**Screening crystals of four elements for a target mean nearest-neighbour distance**

This entry follows a search through 13 crystals of four elements for a mean nearest-neighbour distance of 1.964 Å, within 0.030 Å. Each candidate is calculated in turn with MACE-MPA-0, using MACE.

Here is the mean atomic mass of every candidate, known beforehand:

```
candidate,mean atomic mass (u)
La2TiCuS6 (Fm-3m),58
Mg2AgBiO4 (Pmc2_1),54
MgHfFe2Re2 (Pm),114
MgZn3Sn2O8 (R-3m),42
K2VTlF6 (Fm-3m),45
NbAlSi2O8 (I-4m2),25
SrGaSnH (P3m1),69
Ce2AlRuO6 (I4/m),50
Mg2ZnHgO4 (Imm2),47
ScTaSbP (P6_3mc),95
BaZnTeSe (R3m),102
Zn2CdTeS2 (Imm2),72
ZrHf2MoN4 (P4mm),75
```

The choice is guided by earlier results for crystals of four elements, where the mean nearest-neighbour distance is mostly larger when the mean atomic mass is higher. A first calculation for K2VTlF6 gives a mean nearest-neighbour distance of 2.298 Å. That is too high, so next comes a crystal with a lower mean atomic mass: NbAlSi2O8, at 25 u. It gives 1.698 Å. A straight line through the last two results puts the target at a mean atomic mass of about 34 u. Of the crystals left, MgZn3Sn2O8 comes nearest (42 u) and gives 2.033 Å. After three runs, the search ends without a match. Going by the results so far and the rule behind the search, the crystal we want should have a mean atomic mass between 25 u and 42 u, but none of the untried candidates falls in that range. The nearest result was MgZn3Sn2O8's, at 2.033 Å.